## Finding a crystal with a given exciton binding energy among crystals that contain oxygen

Here is a search problem. Which of these 10 crystals that contain oxygen has an exciton binding energy of 0.872 eV to within 0.020 eV? We answer it with VASP 6.6.1 at the G0W0+BSE level, one candidate after another. The atomic positions and cell shapes were taken from a relaxation with r2SCAN. For each candidate, the refractive index at 589 nm with excitons is known from earlier calculations and is shown in the table.

```
candidate  structure  refractive index at 589 nm, with excitons
Ba2HfTiO6       P4mm                                      2.179
SrWO4         I4_1/a                                      1.873
Ca2TaAlO6      Fm-3m                                      2.022
TiZnO3           R-3                                      2.236
Sr2TaAlO6      Fm-3m                                      2.027
Ba2TaAlO6      Fm-3m                                      2.104
HfZnO3           R-3                                      2.102
MgO        rock salt                                      1.749
SrTiO3        I4/mcm                                      2.404
HfO2        P4_2/nmc                                      2.148
```

For crystals that contain oxygen, earlier results show the refractive index at 589 nm with excitons and the exciton binding energy mostly moving in opposite directions, so a higher refractive index at 589 nm with excitons suggests a smaller exciton binding energy. That guides our choice. Our first calculation is for HfZnO3, and it gives an exciton binding energy of 0.606 eV. Since the result is too low, Ca2TaAlO6 comes next. Its refractive index at 589 nm with excitons of 2.022 is lower. The calculation gives 0.860 eV. The result is close enough, so the search can stop here with this crystal.